Determination of the pressure that gives ZrRu3N4 (Cmmm) the required lattice parameter a

This section describes a search for the pressure that brings the lattice parameter a of ZrRu3N4 (Cmmm) to 5.837 Å, within 0.005 Å. All runs use MACE-MPA-0 in MACE. The set of admissible settings is restricted to 0, 3, 6 and 12 GPa.

At 0 GPa, the starting point, the calculation returns 5.933 Å.
At this stage the result is too high. It is known that pressure usually shortens the lattice parameters. The search therefore moves to 3 GPa, where the calculated value is 5.908 Å.
A linear estimate based on the last two results places the target near 11.5 GPa. The run is made at the closest available setting, 12 GPa, and yields 5.837 Å.
As this lies within the tolerance, the search terminates here.

For reference, all runs described above are summarised below in chronological order.

| pressure (GPa) | a (Å) |
|---|---|
| 0 | 5.933 |
| 3 | 5.908 |
| 12 | 5.837 |